# Picking one of the crystals that contain zirconium by its longitudinal speed of sound

The task is to find, among 10 crystals that contain zirconium, a crystal with a longitudinal speed of sound of 7.28 km/s give or take 0.10 km/s. We work through the candidates one by one, using rigid-ion Morse in LAMMPS. Earlier calculations give us a starting point: the mean nearest-neighbour distance of each candidate, shown in the table below.

```
candidate   structure  mean nearest-neighbour distance (Å)
Ba2ZrTiO6       Fm-3m                                 2.18
Zr2GeO6          C222                                 1.84
ZrO2         I4_1/amd                                 2.09
BaSrZrTiO6      F-43m                                 2.16
ZrSi2GeO8        C2/m                                 1.82
ZrTi3O8          C222                                 1.93
CaZrO3            R-3                                 2.13
ZrGeO4         P2_1/c                                 1.91
Ca2ZrTiO6        C2/m                                 2.05
Zr2TiSiO8        Cmm2                                 1.92
```

Among crystals that contain zirconium, a larger mean nearest-neighbour distance usually goes with a lower longitudinal speed of sound, according to earlier results. This helps us decide which candidate to try next.

1. The first candidate is Zr2TiSiO8, and its longitudinal speed of sound comes out at 9.44 km/s.
2. The value lies above the target, so we turn to BaSrZrTiO6, whose mean nearest-neighbour distance of 2.16 Å is larger. It comes out at 7.17 km/s.
3. Drawing a straight line through the last two results, we expect the target near a mean nearest-neighbour distance of 2.15 Å. The closest remaining candidate is CaZrO3, at 2.13 Å, which gives 7.23 km/s.

So this crystal is the one we were searching for, and we can stop here.